Identifying which of the crystals with the rock-salt structure meets a set Fermi velocity

Calculations with LDA in Quantum ESPRESSO 7.5 were run on one candidate at a time to find which of 10 crystals with the rock-salt structure had a Fermi velocity of 2.9 ×10⁵ m/s, within 0.3 ×10⁵ m/s. All structures used here had been relaxed beforehand with PBEsol. Values of mean atomic mass, available in advance for all candidates, are listed here.

```
candidate	mean atomic mass (u)
HfN	96.25
TaN	97.48
CrC	32.00
NiS	45.38
TiN	30.94
CuTe	95.57
CrN	33.00
ZrN	52.62
InAs	94.87
NbN	53.46
```

Among crystals with the rock-salt structure, a higher mean atomic mass had mostly gone with a higher Fermi velocity in earlier results, and the choice was guided by this.

For the first candidate, InAs, the calculated Fermi velocity was 8.6 ×10⁵ m/s. The result was above the target, so the next candidate had a lower mean atomic mass. This was CrN (33.00 u), which gave 3.0 ×10⁵ m/s. With a result within the tolerance around the target of 2.9 ×10⁵ m/s, this crystal was taken as the match after two runs.